Target: a maximum zone-centre phonon frequency without LO shift of 782 cm⁻¹ ± 20 cm⁻¹, among 11 crystals that contain silicon. Each maximum zone-centre phonon frequency without LO shift is calculated individually with PET-OMAD-S in UPET.

The table lists the mean nearest-neighbour distance of each candidate, taken from earlier calculations.

```
candidate          mean nearest-neighbour distance (Å)
ZrFe2Si2 (I4/mmm)                               2.3606
Si5Sn (P2/m)                                    2.3898
Si3GeC2 (Imm2)                                  1.9835
Zn2SiSnBi4 (I-4)                                2.7177
ZnSiSb2 (P3m1)                                  2.5792
NaAlSi (P4/nmm)                                 2.7449
TaWSi2C4 (P3m1)                                 1.9464
HgSiSb2 (R3m)                                   2.6297
NbMoSi (Fmmm)                                   2.5559
TaSi3Ge3C (P3m1)                                2.2235
Si5Ge7Sn2 (Imm2)                                2.4249
```

Among crystals that contain silicon, a larger mean nearest-neighbour distance has mostly gone with a lower maximum zone-centre phonon frequency without LO shift in earlier results. The search uses this to pick candidates.

We start with Zn2SiSnBi4. Its maximum zone-centre phonon frequency without LO shift comes out as 282 cm⁻¹. The result is below the target. We move to a smaller mean nearest-neighbour distance and try TaWSi2C4 (1.9464 Å), which gives 768 cm⁻¹. It is the crystal that was looked for, found after two runs.